### A crystal with the wanted shear modulus, picked from crystals of two elements

Which of these 12 crystals of two elements has a shear modulus of 48 GPa, give or take 6 GPa? We work through them one by one with LDA runs in CP2K. Each candidate's mean nearest-neighbour distance is known from previous calculations and listed below.

| candidate | structure | mean nearest-neighbour distance (Å) |
|---|---|---|
| GeS | rock salt | 2.6454 |
| ZrO2 | fluorite | 2.1757 |
| Ge5Pb | I-4m2 | 2.4793 |
| SnO2 | Pa-3 | 2.0653 |
| MnSi2 | I4/mmm | 2.3876 |
| ScN | rock salt | 2.2155 |
| ZrS2 | CdI2 type | 2.5280 |
| NiO | R-3m | 2.0325 |
| Si3C5 | P-43m | 1.7209 |
| ZnSe | P4/nmm | 2.4845 |
| Si3Sn | Cmcm | 2.3765 |
| CoGe2 | fluorite | 2.3985 |

For crystals of two elements, past results show mean nearest-neighbour distance and shear modulus mostly moving in opposite directions: a larger mean nearest-neighbour distance, a lower shear modulus. That steers the search.

The first run is ZrO2, giving 120 GPa. Since the value exceeds the target, the next candidate is Ge5Pb, whose mean nearest-neighbour distance is larger at 2.4793 Å. Its result is 40 GPa. That falls short. Trying a smaller mean nearest-neighbour distance with CoGe2 (2.3985 Å) gives 41 GPa. Too low, so we chose Si3Sn, with a smaller mean nearest-neighbour distance of 2.3765 Å. It gives 52 GPa. So this crystal is the one the search was after. Done after four runs.